The following question is considered: at which isotropic strain is a volume per atom of 10.26 Å³ obtained for Ti3SiC2 (P6_3/mmc), within 0.03 Å³? It is answered by calculations with PBE in the unnamed plane-wave code. The settings open to calculation are restricted to -5.5, -5.27, -2.62, -1.5, 0, +1.22 and +2.45 %.

The first run, at 0 %, gives 12.08 Å³.

The value obtained so far is too high. Since a stretched lattice has more volume per atom, the next run is made at −2.62 %, which gives 11.15 Å³.

A straight line drawn through the last two points meets the target at about −5.13 %. The next run is carried out at the nearest available setting, −5.27 %, with the result 10.27 Å³.

Since this falls within the tolerance, the search is complete, three runs having been made.